The search covers 14 films that contain tin and seeks an electron affinity of 4.826 eV, within 0.070 eV, using PBEsol in GPAW 26.7.0 for one candidate after another. For each candidate, the mean nearest-neighbour distance is already known from earlier calculations:

```
candidate          crystal structure                    film  mean nearest-neighbour distance (Å)
SnC(001)                        Pnnm                   3.5 Å                                1.754
GeSnTeSe(11-20)                  R3m                   4.2 Å                                2.658
SnPbTeSe(11-20)                  R3m                   8.7 Å                                2.838
GeSnSeS(11-20)                   R3m                   6.0 Å                                2.481
TiSnS4(110)                     Imma                  10.0 Å                                2.376
Sn2PbSe3(11-20)                P-3m1                   4.2 Å                                2.748
Sn4Pb2Te3Se3(110)               P2/m                  11.3 Å                                2.870
Na4SnS4(001)                 P-42_1c                  13.9 Å                                2.571
CuAgSnSe3(010)                    Cm                   4.1 Å                                2.398
GeSnO4(100)                        –  10 Å, O at the surface                                1.913
PbSnS2(110)                   P4/mmm                  11.8 Å                                2.628
Ge3SnTe4(010)                     Cm                   8.4 Å                                2.801
Cu2SnS3(010)                      Cc                  11.4 Å                                2.283
SnSe2(110)                     I-42d                  10.2 Å                                2.490
```

Among films that contain tin, a larger mean nearest-neighbour distance mostly goes with a smaller electron affinity, according to earlier results. The search uses this to choose candidates. The search starts with Sn2PbSe3(11-20), whose electron affinity comes out at 3.526 eV. The result falls short of the target. The search moves to a smaller mean nearest-neighbour distance and takes Cu2SnS3(010) (2.283 Å), which gives 4.846 eV. The search ends here, after two runs, with this crystal as the answer.